The question here is which of 9 crystals of space group P-43m has a bulk modulus of 46 GPa, to within 1 GPa. We calculate the bulk modulus for one candidate at a time with SevenNet-0 in SevenNet. Earlier calculations give the following mean nearest-neighbour distances for the candidates.

| candidate | mean nearest-neighbour distance (Å) |
|---|---|
| Ga4As3P | 2.44 |
| GaIn3Sb4 | 2.78 |
| Zn4Se3S | 2.43 |
| GaIn3As4 | 2.58 |
| Zn3CdSe4 | 2.52 |
| BaNa3LuSe4 | 2.88 |
| GaIn3P4 | 2.48 |
| ZnCd3Se4 | 2.58 |
| Zn3CdTe4 | 2.71 |

Earlier results for crystals of space group P-43m show that those with a larger mean nearest-neighbour distance mostly have a lower bulk modulus, which guides the choice.

For Zn3CdSe4, the first candidate, the calculated bulk modulus is 54 GPa. The result is too high. Choosing a larger mean nearest-neighbour distance, we take GaIn3As4, whose mean nearest-neighbour distance is 2.58 Å, and get 46 GPa. That makes this the crystal we were after, and the search is complete.